The question is at which biaxial strain in the (010) plane the minimum direct gap of WSnO4 (Pnna) reaches 1.976 eV, within 0.040 eV. It is answered by calculations with HSE06@PBE in GPAW 26.7.0. Before these calculations, the structures were relaxed with r2SCAN. At settings other than -2.4, -1.2, 0, +1.2 and +2.4 %, no runs could be done.

The calculation at 0 % serves as a starting point and gives 2.215 eV. The value lies above the target. To establish the direction of change, a further run is made at -2.4 %, which yields 1.768 eV. A straight line through the last two runs reaches the target at about -1.3 %. The nearest available setting is -1.2 %, which gives 1.976 eV. The deviation from the target is now within the tolerance, and the search is concluded.